For Cd2Ag3BiO6 (C2/m), which biaxial strain in the (010) plane gives a density of 7.785 g/cm³, within 0.009 g/cm³? I find out by running PBEsol calculations in the unnamed plane-wave code. Runs are available at -3, -2, -1 and 0 % and at no other setting.

Starting at 0 %, I obtain 7.603 g/cm³. With the value too low, I look at what we know: stretching a crystal usually lowers its density. This points me to -2 %, and that run gives 7.727 g/cm³. By a straight line through the two most recent points, the target lies at about -2.9 %. At -3 %, the closest setting I can use, I get 7.787 g/cm³. That is within the tolerance, which ends the search.